Calculations with optB88-vdW in CP2K were used to find which of 14 crystals of space group P6_3/mmc has a mean nearest-neighbour distance of 2.23 Å, within 0.04 Å. We calculated one candidate at a time. For all candidates, the mean atomic mass is known in advance, as listed below.

```
candidate  mean atomic mass (u)
GaInO3                       47
ScN                          29
NaAuTe                      116
LiTaTe2                     111
MgBrF                        41
Hf2SnC                      122
CaGa2                        60
Na2Pt                        80
PtS2                         86
Li2CuSb                      50
AlAuO2                       64
PbTiO3                       61
TaS2                         82
Ti2CS                        35
```

For crystals of space group P6_3/mmc, earlier results indicate that the mean nearest-neighbour distance is mostly larger where the mean atomic mass is higher. The choice of candidates follows this trend.

We started with ScN, which gave 2.15 Å.

The value was too low. The next candidate, Ti2CS, has a higher mean atomic mass of 35 u, and it gave 2.25 Å.

It is therefore the crystal that was looked for. The search required two runs.